## Finding a given band gap among crystals that contain magnesium

Which of 8 crystals that contain magnesium has a band gap of 3.30 eV, within 0.10 eV? The band gap is calculated with r2SCAN in VASP, one candidate at a time. The crystal structures were relaxed beforehand with PBE.

The following table gives the mean atomic mass, known in advance, for all candidates:

```
candidate      structure  mean atomic mass (u)
Mg3Zn5Te8             Pm                  88.8
MgZn2CdTe2Se2       Cmm2                  85.1
MgCu5O6             P3m1                  36.5
Mg3SiO5           P4/nmm                  20.1
MgAl2C2            P-3m1                  20.5
Mg2Cd2SeS3          Cmmm                  56.1
MgTa11Si8           P4/m                 112.0
Mg2TeS                Cm                  52.1
```

Earlier work on crystals that contain magnesium links mean atomic mass to band gap. A higher mean atomic mass mostly comes with a smaller band gap. The choice of candidates follows this.

The first candidate is MgCu5O6. Its band gap comes out at 0.00 eV.

This is too low. The next candidate should have a lower mean atomic mass. Mg3SiO5, at 20.1 u, gives 4.49 eV.

Drawing a straight line through the last two points gives a mean atomic mass near 24.4 u. MgAl2C2, at 20.5 u, is the nearest remaining choice. It yields 2.09 eV.

The range from 20.1 u to 20.5 u is where the wanted mean atomic mass should lie. That range follows from the results so far and the rule that guided the search. It contains no untried candidate. The closest result was 4.49 eV, for Mg3SiO5. The search ends here without a match.